For BaTiO3 (Amm2), we vary the strain along [010] under uniaxial stress until the minimum direct gap matches 2.49 eV within 0.03 eV. All runs use PBEsol in VASP 6.6.1. The available settings are limited to -1.5, 0, +1.5 and +3 %.

We start at -1.5 % and obtain 2.27 eV.

Since the first run starts from the edge of the range and gives too low a value, the search can only move one way. The run with 0 % follows and gives 2.48 eV.

The result meets the target of 2.49 eV within the tolerance, so the search stops after two runs.